### Tuning the lattice parameter a of SiC (R3m) by pressure

For SiC (R3m), the lattice parameter a depends on the pressure. Using r2SCAN in VASP, we search for the pressure that gives 3.0519 Å, within 0.0020 Å. Consider only 0, 2, 4, 6 and 8 GPa, since runs at any other setting are not possible here.

The first run, at 8 GPa, gives 3.0443 Å. With the value too low, the next setting is chosen on the side indicated by the fact that pressure usually shortens the lattice parameters. This is 6 GPa, and the result is 3.0523 Å. This lies within the tolerance, and the search ends.